## Finding the right pressure for a chosen density in Ta2VSbO10 (Pm)

We want the pressure at which Ta2VSbO10 (Pm) has a density of 7.8 g/cm³, to within 0.1 g/cm³, and we find it with LDA calculations in VASP. Runs are possible at 0, 5, 10 and 20 GPa, and at no other settings.

To begin with, a run at 0 GPa gives 7.2 g/cm³. The value so far is too low. Since pressure raises the density, the next setting to try is 5 GPa, which gives 7.3 g/cm³. The result moved toward the target without reaching it. A run further on, at 10 GPa, gives 7.5 g/cm³. The last two runs, joined by a straight line, reach the target at roughly 17.5 GPa. So the next run is at 20 GPa, the nearest setting available, giving 7.8 g/cm³. That is close enough, and the search ends.